For SrFe2As2 (I4/mmm), the pressure is sought at which a lattice parameter c of 10.6629 Å is obtained, with a tolerance of 0.0500 Å. All runs were carried out with PET-OMAD-S in UPET. The set of settings for which runs are possible is limited to 0, 2.5, 5 and 10 GPa.

The initial run is performed at 0 GPa and gives 11.1761 Å.
Because pressure usually shortens the lattice parameters, and the current value is too high, the search was moved to 5 GPa. There, 10.4323 Å was obtained.
Assuming a linear dependence between the last two points, the target would be reached at about 3.4 GPa. At 2.5 GPa, the nearest setting available, 10.6873 Å is obtained.
The result therefore agrees with the target of 10.6629 Å within the tolerance, so no further runs were made. In total, three runs were required.